This search looks for a crystal with a defect formation energy of 4.46 eV, within 0.20 eV, among 11 point defects in crystals that contain zirconium. Each candidate is calculated separately with PBE as implemented in VASP.

The table below lists the maximum shift of a host atom of each candidate, taken from earlier calculations.

| candidate | crystal structure | defect | max. shift of a host atom (Å) |
|---|---|---|---|
| ZrTa5C6 | P-3m1 | C vacancy (site 2 of 3), cell of 35 atoms | 0.117 |
| ZrTiN2 | R-3m | Zr vacancy, cell of 27 atoms | 0.139 |
| Zr2Hf3C2N3 | Cm | Hf vacancy (site 3 of 3), cell of 29 atoms | 0.147 |
| ZrHf3C3N | Pmmm | C vacancy (next to 6 Hf), cell of 31 atoms | 0.109 |
| Zr4Al3 | P6/mmm | Zr-on-Al antisite, cell of 28 atoms | 0.059 |
| Zr3Ti2Si3 | P6_3/mcm | Si interstitial, cell of 33 atoms | 0.144 |
| Zr2TaNbN4 | P-6m2 | C interstitial, cell of 33 atoms | 0.713 |
| CaZrIn3Sn3 | P4mm | Sn interstitial, cell of 33 atoms | 1.401 |
| ZrTiO4 | Pmc2_1 | O vacancy (next to 2 Ti), cell of 23 atoms | 0.147 |
| ZrHfCN | R3m | Zr-on-Hf antisite, +2% biaxial strain in the (0001) plane, cell of 28 atoms | 0.031 |
| ZrTa2C3 | Pmmm | C interstitial, cell of 25 atoms | 0.609 |

Earlier results for point defects in crystals that contain zirconium show that those with a larger maximum shift of a host atom mostly have a higher defect formation energy. This guides the choice of candidates.

Starting with the C interstitial in Zr2TaNbN4, the calculated defect formation energy is 4.75 eV. The result is too high. The next candidate therefore has a smaller maximum shift of a host atom: the C interstitial in ZrTa2C3, at 0.609 Å, which gives 4.53 eV. This meets the target within the tolerance, and the crystal sought is thus identified.